Let's find which biaxial strain in the (0001) plane brings the volume per atom of YAlO3 (R-3) to 11.337 Å³, within 0.010 Å³. The calculations use PBEsol in VASP. The set of possible runs is limited to 0, +0.5, +1 and +1.5 %.

At 0 %, the first calculation comes out at 11.192 Å³. The value so far is too low. We know that stretching a crystal usually gives it more volume, so the next setting should lie on the side that corrects this. That points to +0.5 %, which gives 11.262 Å³.

A linear estimate from the last two points puts the target near +1.04 %. So we go to +1 %, the closest available setting, and get 11.332 Å³. This is close enough to the target of 11.337 Å³, and we can stop.